Finding which of the 10 crystals of space group R3m has a transverse speed of sound of 3.19 km/s, within 0.10 km/s, meant calculating the candidates one after the other, which I did with PBE+D3 in CP2K. Earlier calculations give the mean nearest-neighbour distance for every candidate, and I have collected these in the following table.

| candidate | mean nearest-neighbour distance (Å) |
|---|---|
| AlInP2 | 2.416 |
| GaBSbAs | 2.242 |
| SiSnC2 | 1.828 |
| AlBSbAs | 2.246 |
| AlInBi2 | 2.817 |
| Cd5Hg2TeS6 | 2.572 |
| Ga3In2As4P | 2.484 |
| InAlSb2 | 2.724 |
| GaBP2 | 2.074 |
| Al2AsP | 2.399 |

In earlier results for crystals of space group R3m, the ones with a larger mean nearest-neighbour distance mostly have a lower transverse speed of sound, so I picked candidates with that in mind. My first choice was Al2AsP, and its transverse speed of sound turned out to be 3.83 km/s. To bring the value down, the next candidate needed a larger mean nearest-neighbour distance, so I took Cd5Hg2TeS6 (2.572 Å), which gave 1.56 km/s. The last two results, joined by a straight line, point to a mean nearest-neighbour distance of about 2.448 Å. Among the remaining crystals AlInP2 is closest, with 2.416 Å, and it gave 3.23 km/s. This is therefore the crystal the search was meant to find, reached after three runs.